## Tuning the volume per atom of RhRu2 (C2/c) by strain along [001] under uniaxial stress

The task is to locate the strain along [001] under uniaxial stress at which RhRu2 (C2/c) reaches a volume per atom of 13.667 Å³, with a tolerance of 0.010 Å³. Calculations were done with r2SCAN in VASP 6.6.1. Runs are available only at -2.4, -1.2, 0, +1.2 and +2.4 %.

A first calculation at 0 % returns 13.600 Å³.

So far the value is too low, and stretching a crystal usually gives it more volume. On that basis +1.2 % is next. Outcome: 13.665 Å³.

That is within tolerance of the target, so the search stops here.